Among 14 crystals of four elements, one with a Young's modulus of 280 GPa (tolerance 10 GPa) is sought. Each candidate is calculated in turn at the PBE level in VASP 6.6.1. Values of mean nearest-neighbour distance for each candidate, from earlier calculations, are listed below.

```
candidate             mean nearest-neighbour distance (Å)
Zn2Be2TeSe3 (Pmm2)                                 2.3497
TiVMnCo (P4mm)                                     2.5094
Ti4Ni3PtSi4 (P-43m)                                2.4332
Li2NbAsO6 (R-3)                                    1.8989
YAlIn2N4 (Cm)                                      2.0556
Ga2InAs2P (Imm2)                                   2.4524
K4Li2AsP (Amm2)                                    2.9071
YSc2In2N5 (C2/m)                                   2.2877
B4SbAsP2 (R3m)                                     2.0163
LiLaTi2O6 (P4/mmm)                                 2.0908
AlInCu2Se4 (P-3m1)                                 2.3747
Sc2AlGaN4 (Pm)                                     1.9696
MgZn2CdTe4 (P3m1)                                  2.7247
Cs2Ca2BrCl5 (I4/mmm)                               2.9742
```

In earlier results for crystals of four elements, mean nearest-neighbour distance and Young's modulus mostly change in opposite directions. Candidates are chosen accordingly.

1. LiLaTi2O6 is calculated first and gives 220 GPa.
2. Since the value is below the target, Li2NbAsO6 is chosen next for its smaller mean nearest-neighbour distance of 1.8989 Å. It yields 281 GPa.

The crystal therefore matches the target, and no further candidates are needed.